We look for the biaxial strain in its plane that gives GaIn3Te4 (single layer) a mean nearest-neighbour distance of 2.738 Å, within 0.002 Å, using PBE calculations in GPAW. For this exercise, the available settings are limited to -3, -1.5, 0, +1.5 and +3 %.

Starting at 0 %, the result is 2.760 Å.

So far the result is too high, and it is known that stretching a crystal usually moves its atoms apart. The search therefore continues with -1.5 % and obtains 2.749 Å.

From a linear estimate based on the last two runs, the target lies near -3.0 %. The closest setting we can use is -3 %, giving 2.738 Å.

The target of 2.738 Å is now met within the tolerance, and the search is complete.